### Selecting from crystals of space group P4/mmm that contain platinum by density

Task: among 15 crystals of space group P4/mmm that contain platinum, find one whose density is 10.563 g/cm³, within 0.300 g/cm³. Candidates are computed one after another. We use PBE in GPAW. The following table shows the mean atomic mass for each candidate. These values are known in advance.

```
candidate  mean atomic mass (u)
Fe2PdPt                   103.3
Fe2Ni9Pt                   69.6
NiPt                      126.9
Zn2PdPt                   108.1
HgPt                      197.8
Mn5Co3Pt2                  84.2
Fe3Pd2Pt                   95.9
TiAgPt2                   136.5
GaCu6Pt                    80.8
Mn2FePt                    90.2
V6PdPt                     75.9
CoPt                      127.0
K2PtBr4                    84.7
Al2PtIr                   110.3
AlCuPt2                   120.2
```

Earlier results for crystals of space group P4/mmm that contain platinum show a pattern. Those with a higher mean atomic mass mostly have a higher density. This guides the choice.

The first calculation is for Fe3Pd2Pt. It yields 11.413 g/cm³. This is too high. So a crystal with a lower mean atomic mass comes next. That is Mn2FePt, with a mean atomic mass of 90.2 u. It gives 11.484 g/cm³. The value for Mn2FePt moved further from the target. The tendency with mean atomic mass does not hold here. The search proceeds. To bring the value down, the search moves to a lower mean atomic mass and takes Mn5Co3Pt2 (84.2 u), which gives 10.772 g/cm³. This matches the target of 10.563 g/cm³. The crystal sought is found after three runs.